We seek the pressure for which the calculated change in volume per atom of Sc3InN4 (C2/m) equals −2.26 % within 0.10 %. All runs use PBE in SIESTA. Runs can be carried out at 1.5, 3, 4.5 and 6 GPa, and at no other setting.

The first run, at 1.5 GPa, gives −0.81 %. An extreme setting was used first, and the value it produced is above the target. Because no setting lies further out, the search proceeds inward to 3 GPa, which gives −1.58 %. The last two results, joined by a straight line, meet the target at about 4.3 GPa. At 4.5 GPa, the available setting closest to this, the result is −2.32 %. Since this value is within the tolerance, no further run is needed. In total, the search took three runs.

All runs described above are collected in the following table in the order of execution.

| pressure (GPa) | change in volume (%) |
|---|---|
| 1.5 | −0.81 |
| 3 | −1.58 |
| 4.5 | −2.32 |